Searching crystals of space group P3m1 for a chosen minimum direct gap

Which of 10 crystals of space group P3m1 has a minimum direct gap of 1.1 eV, within 0.1 eV? To answer this, we calculate the minimum direct gap with PBE in VASP 6.6.1, one candidate at a time.

The table below gives the known mean atomic mass of each candidate.

```
candidate	mean atomic mass (u)
SrGaSiH	46.6
Mg2PBr	39.9
K2Sn2SbAs	85.4
Al5GaAs6	54.5
Zn2Cd5HgSe8	95.3
HfTi3O8	37.5
CaZnCdTe3	100.1
SrCeO3	55.1
MgZnTeSe	74.1
Zn2Hg3PbS6	94.3
```

Since earlier results for crystals of space group P3m1 show that a higher mean atomic mass mostly goes with a smaller minimum direct gap, we can use the mean atomic mass to guide the choice. The first candidate is Zn2Cd5HgSe8, with a minimum direct gap of 0.2 eV. As the value falls short of the target, a crystal with a lower mean atomic mass is chosen next. This is MgZnTeSe, at 74.1 u, and the result is 0.5 eV. Below the target: a lower mean atomic mass is needed, and Al5GaAs6, at 54.5 u, gives 1.2 eV. With this result the search ends: this crystal is the one that was looked for.